We want to find the thickness of a film with (100) faces at which HfSi (Pnma) has a mean nearest-neighbour distance of 2.543 Å, within 0.001 Å. The runs are done with PBEsol, using GPAW. We should keep in mind that runs can only be made at the following settings: 6.8, 10.2, 13.7 and 17.1 Å.

The first calculation is done at 6.8 Å. It gives 2.526 Å. The first run used a setting at one end of the available range, and its value came out too low. Only settings on one side remain, so the next run uses 10.2 Å. It gives 2.543 Å. This is within the tolerance, and the search is complete after two runs.